Using optB86b-vdW in VASP, we will calculate the minimum direct gap of 11 crystals of three elements one by one until we find one at 0.635 eV, allowing a deviation of 0.100 eV. Earlier calculations give the mean nearest-neighbour distance of each candidate, listed in the table below.

```
candidate                  mean nearest-neighbour distance (Å)
GaInN2 (R3m)                                            2.0035
AlGa2N3 (I-4m2)                                         1.9282
ZrTiO4 (P-4m2)                                          1.9929
WMoS4 (P-3m1)                                           2.4114
LiNbO3 (R-3)                                            1.9389
AlAuTe2 (I-42d)                                         2.6763
Zn2CdS3 (Imm2)                                          2.3723
SnPbO3 (P4mm)                                           2.1509
Li2CN2 (I4/mmm)                                         1.5666
BaTiO3 (cubic perovskite)                               2.1702
KNbO3 (R3m)                                             2.0997
```

Since earlier results for crystals of three elements show that a larger mean nearest-neighbour distance mostly comes with a smaller minimum direct gap, the mean nearest-neighbour distance gives us a hint about where to look.

First on the list is LiNbO3, which gives a minimum direct gap of 3.912 eV. Because the result is too high, we choose WMoS4, whose mean nearest-neighbour distance of 2.4114 Å is larger. Its result is 1.501 eV. A straight line through the last two results puts the target at a mean nearest-neighbour distance of about 2.5811 Å. Among the crystals left, AlAuTe2 comes nearest (2.6763 Å), and it gives 0.208 eV. After three runs, it is time to take stock. The rule behind the search, together with the results we have, places the wanted mean nearest-neighbour distance between 2.4114 Å and 2.6763 Å. No candidate that is still untried lies in that range. Of everything computed, AlAuTe2 came nearest, at 0.208 eV.